Finding the biaxial strain in the (0001) plane that gives GaS (P6_3/mmc) a chosen band gap

We want to know at which biaxial strain in the (0001) plane the band gap of GaS (P6_3/mmc) comes to 2.33 eV, allowing a deviation of 0.02 eV. Calculations with HSE06@PBE in GPAW give the answer. The crystal structures were relaxed beforehand with PBE+D3(BJ), a different method from the one used for these calculations. The runs can only be made at the following settings: -1, 0, +1 and +2 %.

A first calculation at 0 % yields 2.25 eV. This is too low, and a single run does not show which way to go. So a second run is made at +2 %. It gives 1.94 eV. The last step went the wrong way. So the next run is on the other side, at -1 %, and gives 2.33 eV. This meets the tolerance, and the search finishes.